**MgZnSeS (P3m1): finding the thickness of a film with (11-20) faces that gives the wanted electron affinity**

At what thickness of a film with (11-20) faces does the electron affinity of MgZnSeS (P3m1) reach 3.447 eV, within 0.020 eV? We answer this with HSE06@PBE calculations in GPAW 26.7.0. The geometry of each crystal was relaxed earlier, using PBE. The calculations can be done at 4, 8.1, 12.1 and 16.1 Å. No other settings are available.

First run: at 16.1 Å, we get 3.535 eV.

The first run sat at one end of the settings, and the value was too high. There is nowhere to go but the other way. So the next run uses 8.1 Å, which gives 3.320 eV.

Between 8.1 Å and 16.1 Å the value crosses the target. We run at 12.1 Å in that range and get 3.436 eV.

This is close enough to the target of 3.447 eV, and we stop after three runs.

Below is a list of every run just described, kept in the order they were carried out.

| thickness (Å) | electron affinity (eV) |
|---|---|
| 16.1 | 3.535 |
| 8.1 | 3.320 |
| 12.1 | 3.436 |